**Tuning the mean nearest-neighbour distance of Sr2TaBiO6 (R-3) by biaxial strain in the (0001) plane**

To find the biaxial strain in the (0001) plane that gives Sr2TaBiO6 (R-3) a mean nearest-neighbour distance of 2.143 Å (within 0.002 Å), we ran a series of PET-OMAD-S+D3(BJ) calculations in UPET. For this question, the choice is limited to 0, +1, +2 and +3 %, since those are the only settings at which runs are possible.

A first calculation at 0 % returns 2.109 Å. The current value is too low, and stretching a crystal usually moves its atoms apart. This points to +1 % as the next setting. The run gives 2.120 Å. Drawing a straight line through the last two results, the target falls at about +3.1 %. The nearest setting we can use is +3 %. It gives 2.142 Å. That result is close enough to the target, and the search ends.